For ZrO2 (P4_2/nmc), the strain along [110] under uniaxial stress is sought at which the band gap comes to 3.83 eV, with a tolerance of 0.01 eV. The runs are LDA calculations performed in SIESTA. Prior to these calculations, all structures were relaxed with PBEsol. The set of settings at which runs are possible is limited to -0.75, 0, +0.75 and +1.5 %.

The search begins at −0.75 %, where the value is 3.93 eV.

The search began at an extreme of the available settings. The value obtained there was too high, which leaves only settings on one side. Of these, 0 % is taken next and gives 3.90 eV.

Linear estimation from the last two results places the target near +1.75 %. The closest setting available is +1.5 %, where the value is 3.76 eV.

From a linear estimate based on the last two runs, the target lies at about +0.75 %. The next run is therefore made at +0.75 %, the nearest available setting, and gives 3.83 eV.

The target, 3.83 eV, is thus reached within the tolerance after four runs.